At which pressure does the mean nearest-neighbour distance of ScRu (CsCl type) come to 2.7569 Å, within 0.0020 Å? Calculations with SevenNet-0 in SevenNet answer this. No values are stored for settings other than 0, 2, 4, 6 and 8 GPa.

Starting at 0 GPa gives a value of 2.7825 Å.

So far the result is too high, and pressure usually brings the atoms closer together. This points to 2 GPa as the next setting. It gives 2.7694 Å.

The last two runs, joined by a straight line, point to about 3.9 GPa. The nearest setting available is 4 GPa, and it gives 2.7567 Å.

That result is close enough to 2.7569 Å, and the search stops after three runs.